Calculations with PBEsol in VASP 6.6.1 are used to determine the biaxial strain in the (0001) plane at which the band gap of CdSnO3 (R-3) equals 1.09 eV, within a tolerance of 0.01 eV. Calculations can be carried out only at the following settings: -1.5, -1, -0.5 and 0 %.

At 0 %, the calculation yields 1.04 eV. An extreme setting was tried first. Its result falls short of the target, which leaves settings on one side only. Next: -0.5 %, with 1.09 eV. With this value the target of 1.09 eV is met within the tolerance, and the search is finished.